At which biaxial strain in the (0001) plane does the mean nearest-neighbour distance of CdZnS2 (P3m1) come to 2.353 Å, within 0.001 Å? The question is addressed by calculations with LDA, carried out in GPAW. Runs can be carried out at -0.5, 0, +0.5 and +1 %, and at no other settings.

The search begins at +1 %, where the result is 2.362 Å. Given that stretching a crystal usually moves its atoms apart, and that the present value is too high, the setting +0.5 % follows. Its result is 2.359 Å.

The last two runs, joined by a straight line, point to roughly −0.50 %. Since −0.5 % is the nearest setting available, it is calculated next and gives 2.353 Å. Since the target of 2.353 Å is met within the tolerance, the search stops here.